Which of these 13 crystals that contain nickel has a formation energy of -0.82 eV/atom, within 0.04 eV/atom? We calculate the formation energy one candidate at a time, using PBE in VASP 6.6.1. The table lists the mean nearest-neighbour distance for each candidate, from earlier calculations.

| candidate | structure | mean nearest-neighbour distance (Å) |
|---|---|---|
| VCo2Ni2Mo | C2 | 2.52 |
| MnCoNiS4 | Imma | 2.21 |
| NiIrW2 | Pmm2 | 2.69 |
| FeNi2SbO6 | R3 | 1.97 |
| Zn2NiPd | P4/mmm | 2.56 |
| LuNi2Ge2 | I4/mmm | 2.50 |
| NiPtSn2 | Pnnm | 2.66 |
| NiWGe | P4/nmm | 2.44 |
| NiPdSi | P3m1 | 2.34 |
| NiGe2 | CdI2 type | 2.44 |
| Fe2Ni3Pt2 | I4/mmm | 2.56 |
| MgCdNi4O8 | I-4m2 | 1.96 |
| ZnInNiP | P3m1 | 2.38 |

The choice follows a trend seen in earlier results. For crystals that contain nickel, those with a larger mean nearest-neighbour distance mostly have a higher formation energy.

VCo2Ni2Mo is calculated first and gives -0.09 eV/atom.

Too high. Next is a crystal with a smaller mean nearest-neighbour distance: FeNi2SbO6, at 1.97 Å. It gives -1.05 eV/atom.

Below target. Next candidate: NiPdSi, whose mean nearest-neighbour distance is larger at 2.34 Å. Result: -0.47 eV/atom.

The result is above target. We move to a smaller mean nearest-neighbour distance and pick MnCoNiS4 (2.21 Å). Result: -0.53 eV/atom.

Search closed. Based on the results so far and the search rule, the target crystal should have a mean nearest-neighbour distance between 1.97 Å and 2.21 Å. No untried candidate falls in that range. The closest result was that of FeNi2SbO6, at -1.05 eV/atom.